This entry searches 11 crystals that contain tellurium for one with a formation energy of −0.3938 eV/atom, allowing 0.0400 eV/atom. I calculate candidates in turn with PET-OMAD-S, using UPET. The following table gives the known mean atomic mass for every candidate.

| candidate | structure | mean atomic mass (u) |
|---|---|---|
| BeCdTeSe | P3m1 | 82.00 |
| Cd4Pb2Te3Se3 | P3m1 | 123.65 |
| Sn6Te2Se3S | Pm | 103.04 |
| Hg4TeSeS2 | Pmmm | 134.13 |
| Mg4Te2SeS | R3m | 57.93 |
| W2SiGeTe8 | Pmmm | 124.10 |
| Cs4SnTeS3 | R3m | 97.13 |
| Cd6TeSe2S3 | Cm | 88.02 |
| Na4Ag4TeSe2S | I4mm | 70.09 |
| Ta2Nb2TeC2S | Pmn2_1 | 91.42 |
| Sn4Te3Se | C2/m | 117.08 |

The choice is guided by earlier results for crystals that contain tellurium. In these, crystals with a higher mean atomic mass mostly also have a higher formation energy.

The calculation for Cd4Pb2Te3Se3, the first candidate, gives −0.3532 eV/atom.

That is too high, so the next candidate should have a lower mean atomic mass: Sn4Te3Se, with 117.08 u. It gives −0.3286 eV/atom.

Sn4Te3Se does not follow the rule of thumb: its result moved away from the target. So mean atomic mass is not the whole story. The search goes on. Since the value is too high, a lower mean atomic mass is needed. Sn6Te2Se3S has 103.04 u and gives −0.3895 eV/atom.

This is the crystal that was looked for, so the search ends here.